**Finding the share of In replaced by Al that gives Ga2In3P5 (I-4m2) the wanted density**

Here's the question: at which share of In replaced by Al does the density of Ga2In3P5 (I-4m2) reach 3.99 g/cm³, to within 0.07 g/cm³? We answer it with PBE calculations in the unnamed code. Before guessing, remember that the setting can only be 0, 33.3, 66.7 and 100 %, because those are the runs we are able to do.

First we try 100 %, which gives 2.98 g/cm³. Look at where we started: an end of the range, and the value was already too low. Only one direction is left, so we go to 66.7 %, which gives 3.51 g/cm³. A straight line through the last two runs hits the target at about 37 %. The nearest available setting is 33.3 %, and there we get 3.98 g/cm³. Here the result is inside the tolerance, and the search is done after three runs.